# Dependence of the minimum direct gap of Cd6Te5Se (P31m) on biaxial strain in the (0001) plane

A series of HSE06@PBE calculations with GPAW was used to identify the biaxial strain in the (0001) plane at which the minimum direct gap of Cd6Te5Se (P31m) comes to 1.208 eV, within 0.002 eV. The crystal structures had previously been relaxed with PBE. Calculations are available only at the following settings: 0, +0.8, +1.6 and +2.4 %.

We began at +2.4 %, which yields 1.110 eV.

A value below the target at the limiting setting restricted the search to the settings on the opposite side. Accordingly, +1.6 % was chosen for the second run, and it gave 1.175 eV.

The direction was correct but the step too small, and a further run at 0 % yields 1.213 eV.

The runs at 0 % and +1.6 % enclose the target, and the next run, at +0.8 %, gives 1.208 eV.

This lies within the tolerance of the target value, and the search therefore stops here.